Target: a density of 21.21 g/cm³, within 0.40 g/cm³, among 13 crystals of two elements. Each candidate is calculated in turn using PBEsol in VASP. Listed below is the mean atomic mass of each candidate, known beforehand.

```
candidate,structure,mean atomic mass (u)
ZrSi2,Cmcm,49
ScAl,CsCl type,36
CdAu,Pnma,155
Si7Sn9,Cm,79
Mg7Zn,P-6m2,29
CoOs5,R32,168
Ru6W,I4/mmm,113
NbC,R3m,52
VMn2,CdI2 type,54
ZrTa,Cmmm,136
ZrZn2,cubic Laves,74
CdO,wurtzite,64
HfFe2,P6_3/mmc,97
```

For crystals of two elements, earlier data link a higher mean atomic mass to a higher density in most cases, and this steers the selection. Starting with ScAl, the calculated density is 3.19 g/cm³. Below target. Next is CoOs5, whose mean atomic mass is higher, at 168 u. It returns 20.95 g/cm³. That matches the target of 21.21 g/cm³ within the tolerance, so this is the crystal looked for, found after two runs.